# A target maximum zone-centre phonon frequency without LO shift among crystals of space group P4/mmm

Calculations with HSE06 in the unnamed plane-wave code are made one candidate at a time, to find which of 14 crystals of space group P4/mmm has a maximum zone-centre phonon frequency without LO shift of 237.97 cm⁻¹, within 10.00 cm⁻¹.

For every candidate, the bulk modulus is known from previous calculations:

| candidate | bulk modulus (GPa) |
|---|---|
| In5Ag | 43.2 |
| Al3Rh2Ru | 219.7 |
| Ca2Ti2O5 | 157.1 |
| In4AuPd | 78.6 |
| Nb5Mo3 | 214.7 |
| TiAlCu2 | 125.2 |
| GaAu5P | 115.8 |
| In4CoPd | 91.3 |
| NbAl5Rh4 | 200.5 |
| TiAlAg2 | 104.6 |
| Ti2NiMo | 171.9 |
| AlCu2W | 182.8 |
| Pd4SiGe | 159.2 |
| In2Ni | 89.2 |

For crystals of space group P4/mmm, earlier calculations suggest that the maximum zone-centre phonon frequency without LO shift is mostly higher when the bulk modulus is higher. The choice of candidates follows that trend.

First up is Pd4SiGe, with a result of 359.70 cm⁻¹. Too high, then. Next is TiAlAg2, whose bulk modulus of 104.6 GPa is lower, and it yields 232.70 cm⁻¹. This crystal fits, and the search ends here.